### Selecting from crystals that contain iron by net spin moment per atom

This section searches 10 crystals that contain iron for a net spin moment per atom of 0.576 μB, within 0.060 μB. Each candidate is calculated in turn with vdW-DF-cx in VASP. Before these calculations, all structures were relaxed with PBE. Previous calculations provide the density of states near the Fermi level of all candidates. The table below lists them.

```
candidate             DOS within 0.2 eV of the Fermi level (states/eV per atom)
Fe2CoPd (P4/mmm)                                                            0.8
Fe5Co2Ni2Pd (P4/mmm)                                                        1.2
FePb (P2_13)                                                                1.2
FeGe (P2_13)                                                                0.9
MnFe7N2 (P4/mmm)                                                            1.1
Ba2FeMoO6 (Fm-3m)                                                           0.2
Ga2FeCo (Pmc2_1)                                                            0.9
FeCoB2 (Pmc2_1)                                                             0.6
FeB (Pnma)                                                                  0.8
FeRu (CsCl type)                                                            1.4
```

For crystals that contain iron, earlier results link density of states near the Fermi level and net spin moment per atom. A higher value of one mostly comes with a higher value of the other. The choice of candidates follows this.

The search starts with FeRu. The result is 1.463 μB. This is above the target. The next crystal is FeGe, whose density of states near the Fermi level of 0.9 states/eV per atom is lower. It gives 0.517 μB. The target of 0.576 μB is reached within the tolerance. This crystal is the answer, found after two runs.